We are looking for a crystal among 15 point defects in crystals that contain boron whose defect formation energy is 7.20 eV, give or take 0.40 eV. Each candidate is calculated separately with PET-OMat-S+D3(BJ) in UPET. For each candidate, the outward shift of the neighbours is known from previous calculations:

| candidate | crystal structure | defect | mean outward shift of neighbours (Å) |
|---|---|---|---|
| AlBPN | P-6m2 | B vacancy, cell of 35 atoms | -0.18 |
| SrB6 | Pm-3m | B vacancy, cell of 55 atoms | 0.04 |
| AlB2P3 | P3m1 | P-on-B antisite (site 2 of 2), cell of 24 atoms | 0.21 |
| Al2InBP4 | P3m1 | Al vacancy (site 2 of 2), cell of 31 atoms | -0.15 |
| B6As | R-3m | B-on-As antisite, cell of 28 atoms | -0.16 |
| Al2GaB3P3N3 | P-62m | Al-on-B antisite (site 2 of 2), cell of 36 atoms | -0.06 |
| Al2InB5N8 | I-4m2 | Al-on-B antisite (4-fold site), cell of 32 atoms | 0.19 |
| BP | I-4m2 | P vacancy, +1.6% biaxial strain in the (001) plane, cell of 31 atoms | 0.09 |
| Al3GaB2N6 | Cm | B vacancy (site 2 of 2), cell of 35 atoms | 0.33 |
| Al3BN4 | Cmc2_1 | B vacancy, cell of 31 atoms | 0.30 |
| Ga5BAs6 | Pmm2 | Ga vacancy (site 2 of 3), cell of 23 atoms | -0.27 |
| Al2GaB3N6 | Cm | B vacancy (site 2 of 3), cell of 35 atoms | 0.33 |
| RbBe2BO3F2 | R32 | B vacancy, cell of 35 atoms | 0.10 |
| BSbO4 | I-4 | Sb vacancy, cell of 23 atoms | 0.40 |
| BAs | zinc blende | B vacancy, cell of 53 atoms | -0.06 |

Within point defects in crystals that contain boron, earlier results link the two properties. Crystals with a larger outward shift of the neighbours mostly have a higher defect formation energy, and we pick the next candidate with this in mind. For the B vacancy in SrB6, the first crystal we try, the result is 4.55 eV. Too low. We pick the Al-on-B antisite in Al2InB5N8, whose outward shift of the neighbours is larger at 0.19 Å, and obtain -1.36 eV. The result for the Al-on-B antisite in Al2InB5N8 breaks the rule of thumb, a reminder that the outward shift of the neighbours is not the only factor. The search continues. Since the result is too low, the next candidate should have a larger outward shift of the neighbours. We take the Sb vacancy in BSbO4 (0.40 Å) and get 10.53 eV. The value is above the target, so we go to a smaller outward shift of the neighbours. The P-on-B antisite in AlB2P3, with 0.21 Å, gives 2.04 eV. To bring the result up, we choose the B vacancy in Al3GaB2N6, whose outward shift of the neighbours of 0.33 Å is larger. Its result is 7.14 eV. This is the crystal we were looking for, so the search stops here.